Looking for the right longitudinal speed of sound among crystals with the wurtzite structure

There are 13 crystals with the wurtzite structure to choose from, and the target is a longitudinal speed of sound of 3.99 km/s, within 0.10 km/s. Each candidate gets its own MACE-MPA-0+D3(BJ) calculation in MACE 0.3.16. Each candidate's mean nearest-neighbour distance has been calculated before, and the values are listed below.

```
candidate	mean nearest-neighbour distance (Å)
CdTe	2.835
MgSe	2.567
ZnSe	2.460
AgI	2.812
GaAs	2.459
AlSb	2.657
HgSe	2.681
CdSe	2.657
ZnO	1.989
InN	2.172
ZnTe	2.650
InAs	2.652
CdO	2.207
```

A useful pattern holds for crystals with the wurtzite structure in earlier results: a larger mean nearest-neighbour distance mostly comes with a lower longitudinal speed of sound. The search starts with CdSe, which gives 3.30 km/s. Below the target, then. Next in line is ZnSe, chosen for its smaller mean nearest-neighbour distance of 2.460 Å, and it gives 4.41 km/s. The last two points suggest, along a straight line, a mean nearest-neighbour distance near 2.535 Å. Among those left, MgSe is closest at 2.567 Å, and its result is 4.69 km/s. Here MgSe goes the wrong way, which shows that mean nearest-neighbour distance is not the whole story. The search continues. Since the value is above the target, InAs follows, its mean nearest-neighbour distance of 2.652 Å being larger. It returns 3.99 km/s. This is the crystal the search was looking for, found after four runs.